### Screening of crystals that contain zirconium for a target density

The task is to find, among 10 crystals that contain zirconium, one whose density equals 6.193 g/cm³ within 0.200 g/cm³. Each candidate is calculated in turn with VASP at the r2SCAN level. Known values of the mean atomic mass are given for all candidates in the following table.

| candidate | structure | mean atomic mass (u) |
|---|---|---|
| ZrPbPI | R3m | 114.1 |
| Ba3Zr2SnO9 | Cmmm | 57.1 |
| ZrSiO4 | P-4m2 | 30.6 |
| ZrHf2CN | R3m | 94.8 |
| ZrSiSe4 | I4_1/amd | 72.5 |
| Zr2GeO6 | C222 | 39.0 |
| ZrHfPb2O6 | Pmm2 | 78.0 |
| ZrTaZnPt | P4mm | 133.2 |
| ZrHfZn2O6 | Fm-3m | 49.6 |
| ZrGe | rock salt | 81.9 |

The choice is guided by earlier results for crystals that contain zirconium, in which the density is mostly higher where the mean atomic mass is higher. The search is begun with ZrSiO4, for which 4.927 g/cm³ is obtained. The value falls short of the target. Next, ZrHfZn2O6 is chosen for its higher mean atomic mass (49.6 u), and 6.165 g/cm³ is obtained. The target, 6.193 g/cm³, is met by this crystal, which is therefore the one sought.